Using PBE+D3(BJ) in GPAW 26.7.0, we calculate the formation energy of 14 crystals that contain zinc one at a time until one reaches -1.406 eV/atom, within 0.050 eV/atom.

From earlier calculations, each candidate has the following mean nearest-neighbour distance:

```json
[
  {"candidate": "Zn2AsBr (P3m1)", "mean nearest-neighbour distance (Å)": 2.4358},
  {"candidate": "Ta2ZnS4 (P-3m1)", "mean nearest-neighbour distance (Å)": 2.4727},
  {"candidate": "Zn2HgAsP (P4mm)", "mean nearest-neighbour distance (Å)": 2.5103},
  {"candidate": "Zn2SeS (P6_3mc)", "mean nearest-neighbour distance (Å)": 2.3590},
  {"candidate": "ZnO (P4_2/mnm)", "mean nearest-neighbour distance (Å)": 1.9526},
  {"candidate": "ZnAl2P2I2 (Fmm2)", "mean nearest-neighbour distance (Å)": 2.4163},
  {"candidate": "Zn2PBr (R3m)", "mean nearest-neighbour distance (Å)": 2.3606},
  {"candidate": "KZn2 (cubic Laves)", "mean nearest-neighbour distance (Å)": 3.0663},
  {"candidate": "ZnCdAs2S6 (C2)", "mean nearest-neighbour distance (Å)": 2.2724},
  {"candidate": "Zn2PI (R3m)", "mean nearest-neighbour distance (Å)": 2.4032},
  {"candidate": "ZnHgBiI (P3m1)", "mean nearest-neighbour distance (Å)": 2.7824},
  {"candidate": "MgZn2Te3 (P6_3mc)", "mean nearest-neighbour distance (Å)": 2.6555},
  {"candidate": "Ca2ZnN2 (I4/mmm)", "mean nearest-neighbour distance (Å)": 2.0558},
  {"candidate": "ZnSe (wurtzite)", "mean nearest-neighbour distance (Å)": 2.4466}
]
```

Among crystals that contain zinc, a larger mean nearest-neighbour distance mostly goes with a higher formation energy, according to earlier results. This guides our next pick.

First we calculate MgZn2Te3, which gives a formation energy of -0.502 eV/atom.

Since the value lies above the target, we move to a smaller mean nearest-neighbour distance and take ZnO, at 1.9526 Å. It yields -1.396 eV/atom.

This crystal meets the requirement, and we end the search.